Tuning the change in volume per atom of Zr3Si3P8 (P-6) by pressure

Calculations with PBEsol in the unnamed plane-wave code are used to find the pressure that brings the change in volume per atom of Zr3Si3P8 (P-6) to -5.42 %, within 0.80 %. Calculations can be done at 5, 10, 15 and 20 GPa and at no other setting.

A first calculation at 20 GPa yields -22.09 %. A value that is too low at the outermost setting leaves a single direction open. The search therefore continues with 15 GPa and obtains -14.63 %. By a linear estimate from the last two runs, the target lies at about 8.8 GPa. The next run is at 10 GPa, the nearest available setting, and gives -10.43 %. A straight line through the two latest results crosses the target near 4.0 GPa. The closest available setting is 5 GPa, and it yields -5.83 %. This agrees with -5.42 % to within the tolerance, and the search is complete.